The volume per atom of ZnCr2O4 (spinel) is to be brought to 10.95 Å³, within 0.02 Å³, by choice of the biaxial strain in the (001) plane. Runs at several settings are calculated with MACE-MPA-0 in MACE 0.3.16. Only the settings -2.4, -1.2, 0, +1.2 and +2.4 % can be used for the runs.

The search is started at -2.4 %, where 10.60 Å³ results. It is known that stretching a crystal usually gives it more volume. With the current value too low, the search was therefore moved to 0 %, which gave 10.85 Å³. From a straight line through the last two results, the target is expected near +1.0 %. The run is made at +1.2 % and gives 10.96 Å³. This result is accepted, as it falls within the tolerance of the target. The search required three runs.